At which pressure does the volume per atom of Ge2TeS (P4/mmm) come to 23.7 Å³, within 0.1 Å³? The following runs with PBE in CP2K settle this. Calculations are available only at the following settings: 0, 1.5, 3 and 6 GPa.

We start at 0 GPa and obtain 24.1 Å³. The next run uses 3 GPa. It was chosen because the value so far is too high and because pressure lowers the volume per atom. The result is 23.0 Å³. The linear estimate from the last two runs is about 1.1 GPa, so the next run is at 1.5 GPa, the nearest available setting. It gives 23.5 Å³. Since 0 GPa and 1.5 GPa are neighbours and their results enclose 23.7 Å³ without either being within the tolerance, no available setting satisfies the criterion. The closest result, 23.5 Å³, comes from 1.5 GPa. A straight line drawn between the two results meets the target at about 1.0 GPa.